Among 10 crystals of space group C2/m, which one has a Debye temperature equal to 279.28 K, to within 20.00 K? We answer this by calculating the Debye temperature of candidates in turn, using PET-OMat-S in UPET 0.3.1. Each candidate's mean atomic mass is available in advance, and the values are set out below.

<table>
<tr><th>candidate</th><th>mean atomic mass (u)</th></tr>
<tr><td>Ti4CrWN6</td><td>42.6</td></tr>
<tr><td>Zr2HfMoN4</td><td>64.1</td></tr>
<tr><td>Na4PdPtAs4</td><td>69.3</td></tr>
<tr><td>Ag3W5</td><td>155.4</td></tr>
<tr><td>InCuSe2</td><td>84.1</td></tr>
<tr><td>FeNi2Mo2</td><td>73.0</td></tr>
<tr><td>Hf2Ti3CN4</td><td>56.9</td></tr>
<tr><td>Sc3AlIn2N6</td><td>39.6</td></tr>
<tr><td>NiCu3Ag2</td><td>77.5</td></tr>
<tr><td>Co3Ni2Si10</td><td>38.3</td></tr>
</table>

We are guided by earlier results for crystals of space group C2/m: within this group, a higher mean atomic mass mostly goes with a lower Debye temperature.

We begin with Sc3AlIn2N6, and its Debye temperature is found to be 665.10 K. The result is above the target. The next candidate should have a higher mean atomic mass, and NiCu3Ag2, at 77.5 u, gives 284.57 K. So this is the crystal we were seeking, and no further candidates need be examined.